This study searches among 12 point defects in crystals that contain sulfur for one with a change in volume per atom of 2.500 %, to within 0.200 %, calculating candidates one by one with PET-MAD-S 1.6+D3(BJ) in UPET.

The distance to the site's neighbours of each candidate is already known from earlier calculations and is listed in the table below.

<table>
<tr><th>candidate</th><th>crystal structure</th><th>defect</th><th>mean distance to neighbours (Å)</th></tr>
<tr><td>Sn4Se3S5</td><td>P3m1</td><td>Al-doped, cell of 36 atoms</td><td>2.47</td></tr>
<tr><td>MoTeS</td><td>P-3m1</td><td>Se-doped, cell of 24 atoms</td><td>2.51</td></tr>
<tr><td>WMoTe2S2</td><td>P3m1</td><td>Se-doped, cell of 24 atoms</td><td>2.55</td></tr>
<tr><td>AlAsSe2S2</td><td>P-4</td><td>Si-doped, cell of 24 atoms</td><td>2.21</td></tr>
<tr><td>ZrHf3Se4S4</td><td>P3m1</td><td>Cl-doped, cell of 36 atoms</td><td>2.71</td></tr>
<tr><td>MoS2</td><td>P6_3/mmc</td><td>25% P</td><td>2.45</td></tr>
<tr><td>TiS3</td><td>P2_1/m</td><td>25% Sc</td><td>2.61</td></tr>
<tr><td>Zr2HfSe4S2</td><td>P3m1</td><td>As-doped, cell of 36 atoms</td><td>2.65</td></tr>
<tr><td>ZrHfSeS3</td><td>P3m1</td><td>As-doped, cell of 24 atoms</td><td>2.66</td></tr>
<tr><td>GaInS2</td><td>R3m</td><td>25% Sb</td><td>2.68</td></tr>
<tr><td>Mg2SO</td><td>P4/mmm</td><td>F-doped, +0.5% biaxial strain in the (001) plane, cell of 32 atoms</td><td>2.33</td></tr>
<tr><td>GeSeS</td><td>P3m1</td><td>N-doped, cell of 27 atoms</td><td>1.95</td></tr>
</table>

Earlier results for point defects in crystals that contain sulfur show that those with a larger distance to the site's neighbours mostly have a larger change in volume per atom. This trend guides the choice of the next candidate.

1. We begin with N-doped GeSeS, for which the calculation gives -2.151 %.
2. As the result falls short of the target, we turn to a crystal with a larger distance to the site's neighbours, namely MoS2 with 25% P (2.45 Å), which yields -0.707 %.
3. The value is below the target. The next candidate therefore has a larger distance to the site's neighbours: GaInS2 with 25% Sb, at 2.68 Å, gives 7.129 %.
4. A straight line through the last two results puts the target at a distance to the site's neighbours of about 2.54 Å. Of the candidates left, Se-doped WMoTe2S2 (2.55 Å) comes nearest, and it gave 1.188 %.
5. Joining the last two results with a straight line points to a distance to the site's neighbours of about 2.58 Å. Among those still untried, TiS3 with 25% Sc (2.61 Å) is nearest, and its result is 2.391 %.

This crystal is therefore the one that was looked for, and the search ends here.